For Si3SnO8 (Immm), I determine with PBE calculations in GPAW 26.7.0 the biaxial strain in the (001) plane at which the mean nearest-neighbour distance comes to 1.794 Å within 0.002 Å. For this question I was limited to -3, -2, -1 and 0 %.

I start at −3 % and obtain 1.779 Å. At this point my result was too low. It is known that stretching a crystal usually moves its atoms apart, so the next setting I chose was −1 %, and it yielded 1.806 Å. Drawing a straight line through the two most recent results, I place the target at about −1.9 %. The calculation at −2 %, the closest setting available, yields 1.793 Å. This is close enough to 1.794 Å to meet the tolerance, and I stopped there.